On locating a prescribed density of states near the Fermi level among films with (001) faces that contain lead

It is asked which of 10 films with (001) faces that contain lead has a density of states near the Fermi level of 0.53 states/eV per atom, within 0.02 states/eV per atom. The density of states near the Fermi level is calculated with PBEsol in VASP 6.6.1 for one candidate at a time.

For each candidate, the mean nearest-neighbour distance has already been calculated. The values are given below.

\begin{tabular}{lrrr}
\hline
candidate & crystal structure & film & mean nearest-neighbour distance (Å) \\
\hline
Zr3PbSb2(001) & – & 8 Å, Pb at the surface & 2.91 \\
SrVPbO4(001) & – & 13 Å, Pb at the surface & 2.11 \\
SrPbP(001) & – & 9 Å, Pb at the surface & 2.69 \\
PtPb4(001) & Ccce & 10.0 Å & 2.77 \\
Ir3Ge2Pb(001) & – & 9 Å, Pb at the surface & 2.49 \\
SnPb(001) & Pmma & 13.4 Å & 2.89 \\
Pb(001) & – & 7 Å, Pb at the surface & 3.45 \\
Hf3Pd3Si2Pb(001) & – & 11 Å, Pb at the surface & 2.56 \\
Cu2Au2SnPb(001) & – & 13 Å, Pb at the surface & 2.70 \\
MgPb(001) & Pmma & 5.3 Å & 3.17 \\
\hline
\end{tabular}

In earlier results for films with (001) faces that contain lead, the density of states near the Fermi level mostly rises with the mean nearest-neighbour distance, a larger mean nearest-neighbour distance going with a higher density of states near the Fermi level. This trend guides the selection.

The calculation is first performed for SrPbP(001), yielding a density of states near the Fermi level of 0.57 states/eV per atom. This result is too high, so a crystal with a smaller mean nearest-neighbour distance is taken next: Hf3Pd3Si2Pb(001), with a mean nearest-neighbour distance of 2.56 Å. It gives 0.54 states/eV per atom. The result lies within the tolerance of the target, so this is the crystal that was looked for, and the search is concluded after two runs.